The electron affinity of films that contain tellurium: a search for a given value

Which of 12 films that contain tellurium has an electron affinity of 4.17 eV, within 0.05 eV, is examined here with PBEsol in VASP, the electron affinity being calculated for one candidate at a time.

For each candidate, the band gap obtained in earlier calculations is given in the table below.

\begin{tabular}{lrrr}
\hline
candidate & crystal structure & film & band gap (eV) \\
\hline
Sr5TeSe4(100) & I4/m & 5.0 Å & 2.439 \\
LiInTe2(11-20) & P3m1 & 11.3 Å & 0.929 \\
Zn5Te2Se2S(11-20) & R3m & 4.1 Å & 2.491 \\
HgCdTe2(110) & Pmc2\_1 & 11.9 Å & 0.762 \\
CdSiTeC(11-20) & P3m1 & 7.7 Å & 0.404 \\
CdPbTeS(11-20) & R3m & 4.2 Å & 1.583 \\
MgCdTeS(11-20) & P3m1 & 6.5 Å & 2.034 \\
ZnCdHgTe3(100) & Imm2 & 6.7 Å & 1.148 \\
Mg3TeSeS(11-20) & P3m1 & 8.5 Å & 2.309 \\
Ge2TeS(010) & Cm & 4.0 Å & 0.830 \\
Pb3Te2Se(10-10) & P-3m1 & 7.7 Å & 0.554 \\
CdPbTe2(11-20) & R-3m & 8.8 Å & 0.511 \\
\hline
\end{tabular}

The choice of candidates was guided by earlier results for films that contain tellurium, according to which those with a larger band gap mostly show a smaller electron affinity.

The first candidate is MgCdTeS(11-20), for which an electron affinity of 3.76 eV is obtained. The value is too low, and CdPbTeS(11-20), having a smaller band gap of 1.583 eV, is therefore examined. It gives 3.52 eV. The rule of thumb is not borne out by CdPbTeS(11-20), whose result lies further from the target. Factors other than the band gap are evidently involved, and further candidates are calculated. To raise the result, a crystal with a smaller band gap is selected: Ge2TeS(010) (0.830 eV). Its calculation yields 4.00 eV. A straight line through the last two results places the target at a band gap of about 0.563 eV. Of the remaining candidates, Pb3Te2Se(10-10) comes nearest (0.554 eV) and gives 4.14 eV. This crystal is therefore the one that was sought, and the search was concluded after four runs.